For HfTiCN (P4/mmm), which biaxial strain in the (001) plane gives a volume per atom of 11.071 Å³, within 0.020 Å³? Each run is an r2SCAN calculation in VASP. Only the following settings are available: 0, +0.75, +1.5 and +2.25 %.

The search begins at 0 %, with a result of 10.951 Å³. Because stretching a crystal usually gives it more volume and the current value is too low, the next setting to try is +1.5 %. This yields 11.214 Å³.

A straight line through the last two runs reaches the target at about +0.68 %. The nearest available setting is +0.75 %. It gives 11.081 Å³. The result is close enough to the target 11.071 Å³. No further run is needed.